We are looking for a crystal with a minimum direct gap of 0.39 eV, give or take 0.05 eV, among 8 crystals that contain manganese. Each candidate is calculated in turn with PBE, using GPAW. The crystal structures had been relaxed beforehand with PBEsol. Below, for each candidate, is its mean atomic mass, which is known beforehand.

```
candidate        mean atomic mass (u)
MnP4 (P-1)                         36
CaMnO3 (I4/mcm)                    29
RbMnSb (P4/nmm)                    87
MnCdO3 (I4/mcm)                    43
ZrMn2SnO6 (R3)                     42
MnSiN2 (Pna2_1)                    28
KMnAs (P4/nmm)                     56
MnF2 (rutile)                      31
```

As a guide: in earlier results for crystals that contain manganese, a higher mean atomic mass usually came with a smaller minimum direct gap.

A first run on MnSiN2 returns a minimum direct gap of 1.54 eV. Above target, hence a candidate with a higher mean atomic mass: KMnAs, with 56 u, giving 0.41 eV. This crystal is the one sought, and the search ends.